Goal: an isotopically pure lattice thermal conductivity at 300 K of 22 W/(m K), within 1 W/(m K), among 16 crystals of space group R-3m. The isotopically pure lattice thermal conductivity at 300 K comes from PET-OMAD-S calculations in UPET, one candidate at a time.

The following table shows the Debye temperature of the candidates, as obtained in earlier calculations.

| candidate | elastic Debye temperature (K) |
|---|---|
| KBiS2 | 247.5 |
| Ca2AsBr | 260.0 |
| Mg3ZnGe2O8 | 670.8 |
| KLaS2 | 254.0 |
| RbLuS2 | 233.8 |
| CsInS2 | 230.1 |
| RbLuTe2 | 159.5 |
| RbLuSe2 | 219.0 |
| GaIn3Cd2O8 | 338.7 |
| MgZnO2 | 635.0 |
| Sc2GaInN4 | 563.4 |
| YTlSe2 | 203.0 |
| Al4C3 | 871.1 |
| Sc2AlInN4 | 685.7 |
| Mg3ZnSi2O8 | 763.7 |
| K4ZnP2 | 208.8 |

The choice is guided by earlier results for crystals of space group R-3m. In these, crystals with a higher Debye temperature mostly also have a higher isotopically pure lattice thermal conductivity at 300 K.

The calculation for Ca2AsBr, the first candidate, gives 2 W/(m K). The value falls short, so I move to Al4C3, where the Debye temperature is higher (871.1 K). It gives 22 W/(m K). That matches the target of 22 W/(m K), and the search stops after two runs.